The mean nearest-neighbour distance of Ta2O5 (Cmmm) as a function of pressure

To determine the pressure that gives Ta2O5 (Cmmm) a mean nearest-neighbour distance of 1.931 Å (within 0.001 Å), I performed calculations with PET-OMAD-S in UPET. Calculations are available only at the following settings: 0, 1.5, 3, 4.5 and 6 GPa.

At 0 GPa, the starting point, the result is 1.935 Å. It is known that pressure usually brings the atoms closer together. With the current value too high, this points me towards 1.5 GPa, where the result is 1.931 Å. That is close enough to 1.931 Å, and the search is complete.